The question here is which of 11 crystals that contain manganese has a mean nearest-neighbour distance of 2.2625 Å, within 0.0200 Å. The mean nearest-neighbour distance is calculated one candidate at a time with MACE-MPA-0 in MACE.

For every candidate, the mean atomic mass is already available, as shown below.

| candidate | structure | mean atomic mass (u) |
|---|---|---|
| Mn2Fe3Ni3Pt4 | Amm2 | 102.82 |
| MnAlGe | P4/nmm | 51.52 |
| TaMn4Al8 | I4/mmm | 47.43 |
| MnRuP2 | Pmn2_1 | 54.49 |
| MnCd3S4 | Pmm2 | 65.05 |
| Mn2PI | R-3m | 66.94 |
| MnO | rock salt | 35.47 |
| Zr3Mn3Sn2 | P-6m2 | 84.49 |
| Zr5Mn5Si6 | P31m | 56.21 |
| SrV4Mn3O12 | Im-3 | 32.41 |
| MnCO3 | R-3c | 22.99 |

Among crystals that contain manganese, a higher mean atomic mass has mostly been found together with a larger mean nearest-neighbour distance in earlier results, so this helped decide which candidate to try next.

The first calculation is for MnCd3S4 and gives 2.4979 Å.

The result lies above the target, so MnAlGe is tried next, as its mean atomic mass is lower (51.52 u). It gives 2.5030 Å.

Against the rule of thumb, MnAlGe gives a value further from the target. So the mean atomic mass is only a rough guide, and more candidates are tried. Since the result is above the target, a crystal with a lower mean atomic mass is chosen next. This is MnO, whose mean atomic mass is 35.47 u, and it gives 2.2686 Å.

The result is within the tolerance, which means this crystal is the answer, found after three runs.